The question is which of 12 crystals of space group R3 that contain oxygen comes within 0.1 eV of a band gap of 5.9 eV. Calculations with PBE0 in VASP 6.6.1 check one candidate at a time. The crystal structures come from an earlier relaxation with PBE.

The following list shows the mean atomic mass, known for all candidates.

```
candidate	mean atomic mass (u)
ScAl3O6	22
AlFeBi2O6	60
Al3GaO6	25
Na3AsH6O7	15
Al3InO6	29
HfZn2GeO6	48
LiTiSnSbO6	39
LuGaIn2O6	57
KNaNb2O6	34
LaScAlBiO6	52
TaNbCu2O6	50
Li2NbBiO6	41
```

Earlier results on crystals of space group R3 that contain oxygen guide the selection. Where the mean atomic mass is higher, the band gap is mostly smaller.

The candidate LuGaIn2O6 goes first and gives 4.2 eV. That is too low, so the next candidate has a lower mean atomic mass: Li2NbBiO6, at 41 u. It gives 3.5 eV. The rule of thumb fails for Li2NbBiO6, whose result lies further from the target. Other factors than the mean atomic mass matter too. Since the value is too low, we choose ScAl3O6, whose mean atomic mass is lower at 22 u. Its result is 7.8 eV. The last two results, joined by a straight line, call for a mean atomic mass near 30 u. Among the candidates left, Al3InO6 at 29 u comes nearest and gives 6.0 eV. That is within the tolerance, so this crystal is the one sought. The search stops here.